Finding the right pressure for a chosen lattice parameter a in AlInCdTe4 (I-4)

We look for the pressure that gives AlInCdTe4 (I-4) a lattice parameter a of 6.07 Å, within 0.01 Å. Each run is a PBEsol calculation in VASP. Runs were possible at a fixed set of settings only. These were 0, 1, 2 and 3 GPa.

At 3 GPa, the calculation gives 5.97 Å. The search tries 2 GPa next and gets 6.01 Å. The reason for this choice is simple. The value was too low, and pressure usually shortens the lattice parameters.

Right direction, too small a step. At 1 GPa, further on, the result is 6.07 Å. The value is within the tolerance. No further runs are needed.